The aim is to find, among 13 films with (10-10) faces, a crystal whose surface energy is 1.1 J/m² to within 0.1 J/m². The surface energy was computed with PBEsol in VASP, one candidate at a time. From earlier calculations, the mean nearest-neighbour distance of each candidate is known. We list these values here.

```
candidate          crystal structure    film  mean nearest-neighbour distance (Å)
BP(10-10)                   wurtzite   8.3 Å                                 1.90
InP(10-10)                  wurtzite  14.4 Å                                 2.51
BN(10-10)                   wurtzite  11.0 Å                                 1.51
Ga5InAs6(10-10)                 P31m  18.2 Å                                 2.45
TiTaC2(10-10)                   R-3m   5.4 Å                                 2.01
MgSe(10-10)                 wurtzite  18.3 Å                                 2.54
TaCo2(10-10)                P6_3/mmc   8.1 Å                                 2.41
NbFe2(10-10)                P6_3/mmc   8.1 Å                                 2.43
Cs2MgCdBr6(10-10)              P-3m1   6.6 Å                                 2.86
Cr3NiSb4(10-10)                P-3m1   6.8 Å                                 2.60
GaSiO3(10-10)                  P-31m   8.1 Å                                 1.74
AlNi(10-10)                     R-3m   6.2 Å                                 2.41
AlIn2P3(10-10)                 P-3m1   6.5 Å                                 2.53
```

The choice is guided by earlier results for films with (10-10) faces: those with a larger mean nearest-neighbour distance mostly have a lower surface energy.

A first calculation for BN(10-10) gives 2.3 J/m². The value lies above the target. A crystal with a larger mean nearest-neighbour distance is therefore next: BP(10-10), whose mean nearest-neighbour distance is 1.90 Å. It gives 1.7 J/m². This is above the target, so we turned to TaCo2(10-10), whose mean nearest-neighbour distance of 2.41 Å is larger. Its result is 3.1 J/m². The result for TaCo2(10-10) moved away from the target, against the rule of thumb, so the mean nearest-neighbour distance is not all that matters here. The search continues nonetheless. Since the result is too high, we moved to a larger mean nearest-neighbour distance and calculated Cs2MgCdBr6(10-10) (2.86 Å), obtaining 0.1 J/m². From the last two results, a straight line suggests a mean nearest-neighbour distance of about 2.71 Å. The nearest candidate still available is Cr3NiSb4(10-10), with 2.60 Å, and its result is 1.1 J/m². This crystal satisfies the target of 1.1 J/m², which ends the search.